## Identifying a crystal with a given band gap among crystals that contain aluminium

Among 11 crystals that contain aluminium, the crystal with a band gap of 1.52 eV, within 0.20 eV, was searched for by calculating candidates individually with PBE+D3(BJ) in GPAW 26.7.0. Structural relaxation had been performed separately, using PBE, before the properties were calculated.

The mean atomic mass, which is already known for every candidate, is listed below.

| candidate | structure | mean atomic mass (u) |
|---|---|---|
| SrAl2S4 | Cccm | 39 |
| AlGaN2O8 | C2 | 21 |
| AlGa2Sb2As | P3m1 | 81 |
| AlGa2P3 | P3m1 | 43 |
| AlGaIn2As4 | Pm | 78 |
| GaAlN2 | F-43m | 31 |
| AlGa3SbAs3 | Cm | 73 |
| AlGa2As3 | P3m1 | 65 |
| AlGa3Cu4O8 | P-3m1 | 39 |
| Al2Ga4AsP2N3 | C2 | 43 |
| AlInCdO4 | Imma | 45 |

Earlier data for crystals that contain aluminium suggest that the mean atomic mass and the band gap vary in opposite directions: where the mean atomic mass is higher, the band gap is mostly smaller. The choice of candidates followed this pattern. AlGaN2O8 was calculated first, with a band gap of 4.25 eV. Since the value was too high, AlGa2As3 was calculated next, its mean atomic mass of 65 u being higher. The result was 0.57 eV. To raise the value, a candidate with a lower mean atomic mass was selected. AlInCdO4, with 45 u, gave 1.39 eV. As the value lies within the tolerance, this is the crystal sought, found after three runs.